At what pressure does the lattice parameter c of W2MoS9 (Cmmm) come to 4.6209 Å, within 0.0030 Å? This is settled by calculations with SIESTA using PBE. In practice this question can only be addressed at 0, 1, 2, 3 and 4 GPa, since these are the only settings at which runs are possible.

The search begins at 0 GPa, where the result is 4.6905 Å. The result so far was too high, and since pressure usually shortens the lattice parameters, the next run used 1 GPa, which gave 4.6728 Å. A straight line through the last two runs reaches the target at about 3.9 GPa, and the nearest available setting, 4 GPa, gives 4.6208 Å. This value is within the tolerance of the target, so no further runs were needed, and the search was complete after three runs.